The search covers 9 crystals that contain oxygen, with the goal of a volume per atom of 13.823 Å³ within 0.200 Å³. One candidate at a time is calculated with MACE-MPA-0, run in MACE. Each candidate's mean atomic mass, which is already available, is given in the table below.

```
candidate	structure	mean atomic mass (u)
HfSi2GeO8	P222_1	36.3
RbLaPb2O6	P4/mmm	73.5
ZrHfSe2O2	Pmm2	76.6
ZnGeO2	Cmc2_1	42.5
Sr2ZrOsO6	P4/mmm	55.3
LuYO3	Cm	62.4
SrTi3O6	R32	32.7
V3PbO8	Cmmm	40.7
Sr3Zr2HfO9	P4/mmm	51.2
```

Among crystals that contain oxygen, a higher mean atomic mass has mostly gone together with a larger volume per atom in earlier results, and the search uses this as a guide. The first candidate is RbLaPb2O6, and its volume per atom comes out as 15.743 Å³. Since the last result is too high, LuYO3 is chosen next for its lower mean atomic mass of 62.4 u. The calculation gives 13.633 Å³. Its result matches the target of 13.823 Å³ within the tolerance, so the search stops after two runs with this crystal.